Crystals with the antifluorite structure screened by elastic constant C12

The aim was to find which of 9 crystals with the antifluorite structure had an elastic constant C12 of 15.0 GPa, within 0.5 GPa. The elastic constant C12 was calculated for one candidate at a time with PBEsol in VASP. For each candidate, the volume per atom from earlier calculations is given here.

| candidate | volume per atom (Å³) |
|---|---|
| Rb2Te | 50.07 |
| Li2S | 15.07 |
| Rb2O | 25.07 |
| Rb2Se | 41.96 |
| K2Se | 36.85 |
| Zn2Au | 17.93 |
| Rb2S | 37.73 |
| Ca2Pb | 35.58 |
| Li2Se | 17.52 |

For crystals with the antifluorite structure, earlier results indicated that the elastic constant C12 is mostly lower where the volume per atom is larger. This was used to pick candidates. K2Se was taken as the first candidate. Its elastic constant C12 was 10.8 GPa. Being too low, this pointed to a crystal with a smaller volume per atom. The choice was Ca2Pb, with 35.58 Å³, and it gave 15.0 GPa. The value was within the tolerance, so this crystal was taken as the result of the search.